The question here is the biaxial strain in the (0001) plane at which the maximum zone-centre phonon frequency without LO shift of LaCuO2 (R-3m) comes to 632.4 cm⁻¹, within 0.4 cm⁻¹. It is answered by calculations with PBEsol+U in VASP 6.6.1. Calculations can be done at -2.4, -1.2, 0, +1.2 and +2.4 % and at no other setting.

Starting at -2.4 %, the result is 641.1 cm⁻¹. A value that is too high at the outermost setting leaves a single direction open. The search therefore continues with -1.2 % and obtains 638.4 cm⁻¹. A straight line through the last two runs reaches the target at about +1.5 %. The nearest setting available is +1.2 %, which gives 634.8 cm⁻¹. A straight line through the two latest results crosses the target near +2.8 %. The closest available setting is +2.4 %, and it yields 632.5 cm⁻¹. With this value the target of 632.4 cm⁻¹ is met, and no further run is needed.